Our question: at what pressure does the density of CaS (rock salt) reach 2.89 g/cm³, within 0.01 g/cm³? We answer it with LDA calculations in CP2K 2026.2. We can only run the calculation at a fixed set of settings. These are 0, 1, 2, 3 and 4 GPa.

First try: 1 GPa. This gives 2.78 g/cm³.

So far the value is too low. Since pressure raises the density, the search moves to 3 GPa. That run gives 2.85 g/cm³.

Draw a straight line through the last two runs. It reaches the target at about 4.1 GPa. The nearest available setting is 4 GPa. It gives 2.89 g/cm³.

The result lies within the tolerance. The search is over after three runs.